So for Fe4Co3Ni (Im-3m), we're looking for the strain along [001] under uniaxial stress where the volume per atom comes out at 11.504 Å³, within 0.004 Å³. The runs are PBE, done in the unnamed code. Runs are possible at -4.5, -3, -1.5 and 0 %. That's the full list.

Let's begin at −4.5 %. We get 11.433 Å³. Our value is too low. Because stretching a crystal usually gives it more volume, the next step is −3 %. It gives 11.471 Å³. The straight line through the last two results reaches the target near −1.7 %. So next is −1.5 %, the closest we have. That gives 11.502 Å³. Close enough to 11.504 Å³. We can stop.

Let's put all the runs in one table, first to last.

\begin{tabular}{lr}
\hline
strain (\%) & volume per atom (Å³) \\
\hline
-4.5 & 11.433 \\
-3 & 11.471 \\
-1.5 & 11.502 \\
\hline
\end{tabular}